This search looks for the biaxial strain in the (0001) plane that brings the volume per atom of FeCuC2O6 (R-3) to 9.822 Å³ within 0.006 Å³, using the chgnet package with CHGNet 0.3.0. The settings available for a run are -2.25, -1.5, -0.75 and 0 %, and nothing in between.

The first run, at 0 %, gives 9.851 Å³. The result so far is too high. Since stretching a crystal usually gives it more volume, the next run moves to −0.75 %, which gives 9.823 Å³. That is close enough to 9.822 Å³, and the search ends after two runs.